Which of the films with (010) faces has the wanted surface energy

Among 10 films with (010) faces, one is sought whose surface energy lies within 0.050 J/m² of 1.538 J/m². Candidates are calculated one after the other, using SevenNet-0+D3(BJ) in SevenNet.

The mean nearest-neighbour distances of the candidates come from earlier calculations. They are as follows.

| candidate | crystal structure | film | mean nearest-neighbour distance (Å) |
|---|---|---|---|
| SiGeO4(010) | P2_1/c | 8.7 Å | 1.77 |
| Al2SiGeO7(010) | Cm | 7.8 Å | 1.73 |
| GaIn2As3(010) | Cc | 19.0 Å | 2.52 |
| Sr2ZnBiP(010) | P2_1/m | 8.9 Å | 2.61 |
| Mg3Zn2O5(010) | Immm | 8.6 Å | 2.10 |
| Si3GeO8(010) | Cmmm | 9.1 Å | 1.76 |
| Au2O3(010) | Fdd2 | 6.4 Å | 1.99 |
| ZrHfO4(010) | P2_1/m | 3.6 Å | 2.02 |
| BaSeS(010) | Cc | 7.4 Å | 2.57 |
| ScAl5N6(010) | C2/m | 8.8 Å | 1.94 |

For films with (010) faces, the surface energy mostly falls as the mean nearest-neighbour distance rises. Earlier results show this. The choice of the next candidate follows it.

BaSeS(010) is calculated first. It gives 0.650 J/m². This is too low. A crystal with a smaller mean nearest-neighbour distance is next: Mg3Zn2O5(010), with 2.10 Å. It gives 1.184 J/m². The last two points, joined by a straight line, reach the target near a mean nearest-neighbour distance of 1.79 Å. SiGeO4(010) is the nearest candidate left (1.77 Å). It gives 1.291 J/m². The result is below the target. The next candidate should have a smaller mean nearest-neighbour distance. Al2SiGeO7(010), at 1.73 Å, gives 1.790 J/m². Too high. Si3GeO8(010) is chosen next for its larger mean nearest-neighbour distance of 1.76 Å. The result is 1.537 J/m². This crystal is the one sought. The search ends.